This search targets a mean nearest-neighbour distance of 2.478 Å, within 0.002 Å, for Ni (fcc). The variable is the thickness of a film with (111) faces, and MEAM calculations in LAMMPS supply each value. Runs are available at 4.1, 8.1, 12.2 and 16.3 Å and at no other settings.

A first run at 8.1 Å returns 2.466 Å.

The value lies below the target. One run alone does not reveal the direction, so we try 12.2 Å next and obtain 2.474 Å.

The last step goes the right way but not far enough, so the next run moves further, to 16.3 Å, and gives 2.478 Å.

The value now falls within the tolerance, which ends the search after three runs.